# The biaxial strain in its plane that gives CdPSe3 (single layer) a chosen minimum direct gap

For CdPSe3 (single layer), the minimum direct gap depends on biaxial strain in its plane. The aim is a value of 2.27 eV, within 0.02 eV. The calculations are done with HSE06@PBE in GPAW. The structures came from an earlier relaxation. That relaxation used PBEsol. The settings at which a calculation may be performed are restricted to 0, +1, +2 and +4 %.

Start at 0 %. The result is 2.62 eV. An end setting was tried first, and the value was too high. The remaining settings all lie on one side of it. Next comes +2 %, which gives 2.46 eV. A linear estimate from the last two runs points to about +4.4 %. The run at +4 % is the nearest possible. Its value is 2.27 eV. The value is close enough to the target. No further runs are needed.

All runs are collected in the table below. The order is the order of calculation.

| strain (%) | minimum direct gap (eV) |
|---|---|
| 0 | 2.62 |
| 2 | 2.46 |
| 4 | 2.27 |